The task is to find the pressure for which the density of GaBiTeSe2 (P3m1) equals 7.16 g/cm³, allowing 0.01 g/cm³. Runs are done with r2SCAN+D3(BJ) in GPAW. Possible settings for the runs: 0, 0.5, 1 and 1.5 GPa only.

The first calculation, at 0 GPa, comes out at 6.96 g/cm³.

As the value is too low and pressure raises the density, the search moves to 0.5 GPa. This gives 7.07 g/cm³.

From a linear estimate the target lies at about 0.91 GPa. The run at 1 GPa, as near as is available, gives 7.16 g/cm³.

This is close enough to 7.16 g/cm³, so the search ends here, after three runs.

For reference, the full list of runs, in the sequence they were done:

| pressure (GPa) | density (g/cm³) |
|---|---|
| 0 | 6.96 |
| 0.5 | 7.07 |
| 1 | 7.16 |